The question is at which biaxial strain in the (110) plane the mean nearest-neighbour distance of LiAlSi (half-Heusler) reaches 2.5669 Å, within 0.0010 Å. Calculations with MACE-MPA-0 in MACE 0.3.16 answer it. Runs are possible only at the following settings: -2, -1, 0, +1 and +2 %.

The search starts at 0 %. The result is 2.5601 Å. The last result was too low. It follows from physics that stretching a crystal usually moves its atoms apart. The search accordingly proceeds to +1 %. The run gives 2.5628 Å. A straight line through the last two runs reaches the target at about +2.5 %. The nearest available setting is +2 %. It gives 2.5663 Å. The target of 2.5669 Å is met within the tolerance. The search stops here.

The table below lists all runs described above, in the order in which they were made.

\begin{tabular}{lr}
\hline
strain (\%) & mean nearest-neighbour distance (Å) \\
\hline
0 & 2.5601 \\
1 & 2.5628 \\
2 & 2.5663 \\
\hline
\end{tabular}